The question is at which biaxial strain in its plane the electron affinity of Mg2Cd2I5Cl3 (single layer) equals 4.045 eV, to within 0.004 eV. It is answered by LDA calculations carried out in SIESTA. The crystal structures were relaxed beforehand with PBEsol. Runs are available only at the following settings: 0, +1, +2 and +4 %.

First run: setting 0 %, result 4.023 eV.

The first run used a setting at one end of the available range and gave a value below the target. Only settings on one side remain. The next run uses +1 % and gives 4.046 eV. The tolerance is met. No further runs are made.